The question is this. At which strain along [100] under uniaxial stress does the minimum direct gap of Sn4SeS7 (Pm) reach 0.766 eV, within 0.004 eV? Calculations with LDA in PySCF will answer it. The crystal structures had been relaxed beforehand with PBE+D3(BJ). Calculations are available only at the following settings: -3, -1.5, 0, +1.5 and +3 %.

The first setting is -3 %. It gives 0.542 eV. The value from the first run is too low. That run used the outermost setting, so nothing lies further in that direction. We therefore turn to -1.5 %, and obtain 0.675 eV. A straight line through the two latest results suggests about -0.5 %. Since 0 % is the nearest setting, we run there. It gives 0.735 eV. The direction was correct, yet the target was not reached. We continue to +1.5 %. The result is 0.753 eV. A straight line through the last two runs reaches the target at about +2.6 %. The nearest available setting is +3 %. It gives 0.764 eV. That value falls within the tolerance, and the search stops here.